The aim was to find the biaxial strain in the plane normal to [001] at which the pressure of BaH2 (P-3m1) reached -0.32 GPa, within 0.02 GPa. This was determined by calculations with r2SCAN+rVV10 in the unnamed plane-wave code. No settings other than -2.23, -1.78, -1.49, +0.5, +0.61, +2.96 and +4.56 % could be used for the runs.

The initial setting was +4.56 %, for which -1.86 GPa was obtained. The current value was too low, and because stretching a crystal lowers the pressure in it, the search turned to the side this implied. At +2.96 % the result was -1.30 GPa.

A straight line through the last two results reached the target at about +0.16 %. The nearest available setting was +0.5 %, which gave -0.26 GPa. From a linear estimate based on the last two runs, the target was expected at about +0.64 %. The next run, at +0.61 %, gave -0.31 GPa. This value satisfied the tolerance set for the target, and the search finished after four runs in total.

The following table records every run in the sequence in which it was carried out.

| strain (%) | pressure (GPa) |
|---|---|
| 4.56 | -1.86 |
| 2.96 | -1.30 |
| 0.5 | -0.26 |
| 0.61 | -0.31 |